Calculations with LDA in CP2K 2026.2 were used to determine at which biaxial strain in the (10-10) plane the maximum zone-centre phonon frequency without LO shift of Al2SbAs (R3m) comes to 357 cm⁻¹, within 1 cm⁻¹. Runs are available at 0, +0.8, +1.6 and +2.4 % and at no other settings, which means the setting in question can only be one of these.

The first run, at 0 %, gives 363 cm⁻¹. With the first run placed at an extreme setting and its result too high, the remaining choices all lay on one side of it. The search therefore continued with +1.6 %, and the result there was 351 cm⁻¹. A linear estimate from the last two results places the target near +0.80 %. The closest setting available is +0.8 %, where the value is 357 cm⁻¹. The run at +0.8 %, with 357 cm⁻¹, meets the target of 357 cm⁻¹, and the search ends after three runs.